Searching over the pressure for a chosen lattice parameter c of Cd2TeSe (P3m1)

At what pressure does Cd2TeSe (P3m1) get a lattice parameter c of 7.0674 Å, within 0.0200 Å? Calculations with bond-order in LAMMPS 22 Jul 2025 answer that. Settings other than 0, 2, 4 and 8 GPa could not be run, so only those values are covered.

The first run, at 0 GPa, gives 7.1946 Å.

Given that pressure usually shortens the lattice parameters and that the result is too high, 2 GPa is next. That run returned 7.0740 Å. Close enough: the result is within tolerance, and two runs were needed in total.